## Finding the share of S replaced by Se that gives AlGaS3 (Cm) a chosen mean nearest-neighbour distance

Let's find the share of S replaced by Se at which the mean nearest-neighbour distance of AlGaS3 (Cm) hits 2.4482 Å, within 0.0070 Å. We use GPAW with PBEsol for each run. The list of possible settings is short: 0, 33.3, 50, 83.3 and 100 %. Nothing outside that list can be run.

First we try 83.3 %. The result is 2.4200 Å.

The result is too low, and we need a second point to know which way to move. At 100 % we get 2.4457 Å.

That is within the tolerance of the target, so the search ends here.